Target longitudinal speed of sound within crystals that contain oxygen

The question is which of 12 crystals that contain oxygen has a longitudinal speed of sound of 6.139 km/s, within 0.200 km/s. The longitudinal speed of sound is calculated for one candidate at a time with SevenNet-l3i5 in SevenNet.

The table gives the known mean atomic mass for every candidate.

| candidate | structure | mean atomic mass (u) |
|---|---|---|
| ZrSiO4 | Cmmm | 30.55 |
| NaInO | P4/mmm | 51.27 |
| TlCu3O2 | R-3m | 71.17 |
| BaSr2Ru3O9 | Cmmm | 50.65 |
| Ba3HfSn2O9 | Cmmm | 64.79 |
| HfGeO4 | I4_1/amd | 52.52 |
| LuTa2AlO8 | P2 | 57.65 |
| K2TaBiO6 | Amm2 | 56.41 |
| Ba5Se4O | I4/mmm | 101.85 |
| Sr3LiNbO6 | R-3c | 41.70 |
| LiTi2O3 | P-3m1 | 25.11 |
| ZrNbO4 | Pmn2_1 | 41.35 |

This search draws on earlier results for crystals that contain oxygen. In those, the longitudinal speed of sound was mostly lower when the mean atomic mass was higher. The next candidate is chosen accordingly. The first candidate is LiTi2O3. Its longitudinal speed of sound comes out as 6.713 km/s. The value is too high. The search moves to a higher mean atomic mass. For ZrSiO4, with 30.55 u, the result is 9.246 km/s. The calculation for ZrSiO4 did not bring the target closer. Clearly the mean atomic mass does not decide alone. The search continues. Since the value is too high, the search moves to Ba3HfSn2O9, whose mean atomic mass is higher at 64.79 u. Its result is 6.076 km/s. With this result the search is complete after three runs. This crystal is the answer.